This entry searches 12 crystals that contain hafnium for a Young's modulus of 270.0 GPa within 10.0 GPa, calculating one candidate at a time by PET-OMat-S in UPET 0.3.1. I list the formation energy of each candidate as found in earlier calculations.

```
candidate     structure  formation energy (eV/atom)
Hf3MoN2              Cc                     -1.1016
ZrHfTiPdSi4          Pm                     -0.6298
ZrHfNbN3           I4mm                     -1.5487
Zr2Hf3N5         I4/mmm                     -1.8111
Hf2TiC3          I4/mmm                     -0.9128
HfNi4AsP           Cmmm                     -0.6319
Ba2Mg3Hf2Co2       P2/m                      0.1438
ZrHf2TaSi8         C222                     -0.4813
Hf3Ti3Al2C4       P-3m1                     -0.7958
HfTaVC3            P3m1                     -0.6884
HfTi2N3           P-3m1                     -1.7744
Hf3Si3N8           R-3m                     -1.0814
```

Among crystals that contain hafnium, a higher formation energy has mostly gone with a lower Young's modulus in earlier results. I let this guide which candidate to try. A first calculation, for ZrHfNbN3, gives a Young's modulus of 324.6 GPa. The value exceeds the target. Next comes Hf3MoN2, with a higher formation energy of -1.1016 eV/atom, and it gives 266.1 GPa. With this result the crystal matches the target, and I stop.